In this example we wanted to know at which thickness of a film with (11-20) faces the electron affinity of Zn4SeS3 (P3m1) reached 3.06 eV, within 0.02 eV. We answered this with HSE06 calculations in VASP. All structures had been relaxed with r2SCAN before we ran the calculations described here. We restricted ourselves to 3.8, 5.7, 7.7 and 9.6 Å, because no calculations could be carried out at any other setting.

As a starting point we chose 3.8 Å. The result was 2.74 eV.
We had started at one end of the range, and the result there was already too low. Because no setting lay further out on that side, the search could only continue in the other direction. The next run used 7.7 Å and returned 3.06 eV.
That was close enough, and the search ended here.